To find the biaxial strain in the (001) plane giving TeO2 (P4_32_12) a minimum direct gap of 2.787 eV (tolerance 0.006 eV), a series of PBE calculations was carried out in GPAW. Runs can be carried out at -1.6, -0.8, 0, +0.8 and +1.6 %, and nowhere in between.

At 0 %, the first calculation gives 2.729 eV. This is too low, and a single run does not show which way to move, so a second run is made at -0.8 %. It gives 2.761 eV. The last two runs, joined by a straight line, reach the target at approximately -1.45 %. The next run is therefore at -1.6 %, which gives 2.788 eV. As this is within the tolerance around the target, the search ends.